Finding the biaxial strain in the (0001) plane that gives Al2GaN3 (P3m1) a chosen minimum direct gap

We want the biaxial strain in the (0001) plane at which Al2GaN3 (P3m1) has a minimum direct gap of 4.58 eV, give or take 0.02 eV, and find it with PBE0@PBE in GPAW. The crystal structures were relaxed beforehand with PBE. We can run calculations at 0, +1, +2 and +3 % and at no other settings.

The first run, at 0 %, gives 4.80 eV.

With the first run at the end of the available range and its result too high, the search can only move one way. Next is +1 %, which gives 4.70 eV.

A linear estimate from the last two runs gives about +2.2 %. The nearest setting we can use is +2 %, and it yields 4.58 eV.

The result lies within the tolerance, which ends the search after three runs.